**Screening crystals that contain titanium by volume per atom**

The task was to find, among 12 crystals that contain titanium, one whose volume per atom was 13.112 Å³ within 0.200 Å³. Candidates were calculated one at a time with SevenNet-0 in SevenNet. The mean atomic mass was already known for each candidate and is listed below.

```
candidate   structure  mean atomic mass (u)
KLaTi2O6         Pmm2                 36.97
LaYTi2S6        Fm-3m                 51.59
HfTiSi4          P2/c                 56.45
Ba2TiTaO6       Fm-3m                 59.95
GdY3Ti4O12         Pm                 40.37
HfTi2Ge3O9       P4mm                 42.41
HfTiO4          I-4m2                 48.39
TiTaNbCo9        P4mm                 71.01
ZrTi2RuO8        Immm                 34.67
TiTaW2           P4mm                149.12
TiTl2F6         P-3m1                 63.40
HfTiO4           Pmmn                 48.39
```

In earlier results for crystals that contain titanium, the volume per atom was mostly larger when the mean atomic mass was higher. The candidates were chosen with this in mind.

1. The volume per atom of GdY3Ti4O12, the first candidate, was 11.812 Å³.
2. The value fell short of the target, so we moved to a higher mean atomic mass and took HfTiSi4 (56.45 u), which gave 15.117 Å³.
3. The result was above the target, so HfTi2Ge3O9 came next, at a lower mean atomic mass of 42.41 u. It gave 13.030 Å³.

It met the target of 13.112 Å³, so no further crystals were examined.